For LiCl (rock salt), we ask which biaxial strain in the (001) plane gives a density of 2.179 g/cm³, with a tolerance of 0.006 g/cm³, and answer it with r2SCAN+D3(BJ) runs in VASP 6.6.1. Runs can be performed at -2, -1, 0, +1 and +2 %, but not at any intermediate setting.

At 0 %, the first result is 2.208 g/cm³. The result so far is too high. Since stretching a crystal usually lowers its density, we move to +2 %, which gives 2.146 g/cm³.

A straight line through the last two runs reaches the target at about +0.9 %. The nearest available setting, +1 %, gives 2.177 g/cm³. This is within the tolerance, so the search ends here after three runs.